### Tuning the Fermi velocity of W (bcc) by pressure

At which pressure does the Fermi velocity of W (bcc) reach 8.06 ×10⁵ m/s, within 0.01 ×10⁵ m/s? revPBE calculations in SIESTA 5.4.2 are used to find out. The accessible settings are limited to 0, 2, 4 and 6 GPa.

At 0 GPa, the first calculation yields 7.90 ×10⁵ m/s. Since the first run, at the extreme setting, came out too low, the search can only move in one direction. 4 GPa comes next and gives 8.01 ×10⁵ m/s. A straight line through the last two runs reaches the target at about 5.8 GPa. The nearest available setting is 6 GPa, which gives 8.06 ×10⁵ m/s. That matches the target of 8.06 ×10⁵ m/s within the tolerance, and the search stops here.